**Finding a target minimum direct gap among crystals that contain selenium**

The goal is to find, among 12 crystals that contain selenium, one with a minimum direct gap of 1.616 eV ± 0.060 eV. Each candidate is calculated with PBEsol+D3(BJ) in Quantum ESPRESSO. The geometries used here were relaxed with r2SCAN in a separate step. The table below lists the known mean atomic mass for every candidate.

```
candidate            mean atomic mass (u)
Zn4SeS3 (P-43m)                     54.58
Zn6TeSeS4 (P3m1)                    60.59
SrSe2 (I4/mmm)                      81.85
Cd2TeSe (P-4m2)                    107.85
Zn3SeS2 (Imm2)                      56.54
Zn4TeSeS2 (P3m1)                    66.53
La4SeS3O4 (Cm)                      66.23
Cd4SeS3 (P-43m)                     78.10
MgIn4CdSe8 (F-43m)                  87.70
Mg3ZnSe4 (P-43m)                    56.77
Mg2Zn2CdSe5 (I-4m2)                 68.66
MgZn5Se6 (Pmm2)                     68.75
```

Previous results for crystals that contain selenium show mean atomic mass and minimum direct gap moving in opposite directions in most cases, with a higher mean atomic mass usually paired with a smaller minimum direct gap. This guides the selection.

For Cd4SeS3, the first candidate, the calculated minimum direct gap is 0.764 eV. Since the value is too low, we choose Zn3SeS2, whose mean atomic mass is lower at 56.54 u. The result is 1.622 eV. This crystal matches the target of 1.616 eV, and the search ends after two runs.